Target: a mean nearest-neighbour distance of 1.8155 Å ± 0.0010 Å for In2Ge2O7 (C2/m). Runs with revPBE+D3(BJ) in CP2K 2026.2 vary the pressure until the target is met. Runs are possible only at 0, 2.5, 5, 7.5 and 10 GPa.

The first run, at 0 GPa, gives 1.8320 Å. Because pressure usually brings the atoms closer together, a value that is too high calls for a step toward 5 GPa. That run yields 1.8180 Å.

The last step helped but did not go far enough. We push on to 7.5 GPa, which gives 1.8117 Å. The search ends without a match. The target of 1.8155 Å lies between the results for 5 GPa and 7.5 GPa, two neighbouring settings, yet both miss by more than the tolerance. 5 GPa comes closest and gives 1.8180 Å. Linear interpolation puts the target at about 6.0 GPa.